For MgHgO2 (R-3m), we look for the share of Mg replaced by Ca at which the band gap comes to 3.92 eV, allowing a deviation of 0.03 eV. Each run uses HSE06 in the unnamed plane-wave code. Calculations are available only at the following settings: 0, 33.3, 66.7 and 100 %.

Starting at 0 %, the calculation yields 3.29 eV. Our first choice was an extreme setting, and it produced a value that is too low. Only one side of the range is left to search. Running 33.3 % gives 3.48 eV. Continuing in the same direction to 66.7 % gives 3.68 eV. The last step helped but did not go far enough. At 100 % the result is 3.90 eV. This is within the tolerance, so the search ends.